Which of these 9 sheets that contain indium has a band gap of 1.849 eV, within 0.040 eV? We calculate the band gap one candidate at a time with r2SCAN+D3(BJ) in the unnamed code.

We already have the mean nearest-neighbour distance for all candidates from earlier calculations. Here they are.

```
candidate,form,mean nearest-neighbour distance (Å)
InGeTe3,single layer,2.6292
GaInS2,2 layers,2.4289
Ga3InSe4,3 layers,2.4728
InSbS,single layer,2.6206
AlIn3Se4,single layer,2.5340
InTe,3 layers,2.8134
In2SeS,4 layers,2.5827
In2TeSe,2 layers,2.7404
GaIn2Se3,single layer,2.5122
```

The choice follows a trend seen for sheets that contain indium. Earlier results show that a larger mean nearest-neighbour distance mostly comes with a smaller band gap.

1. First up is InGeTe3, which gives 1.283 eV.
2. Too low. We move to a smaller mean nearest-neighbour distance and take Ga3InSe4, with 2.4728 Å, which gives 1.575 eV.
3. Too low, which points to a smaller mean nearest-neighbour distance. GaInS2, at 2.4289 Å, gives 1.863 eV.

So this crystal is the one we were looking for.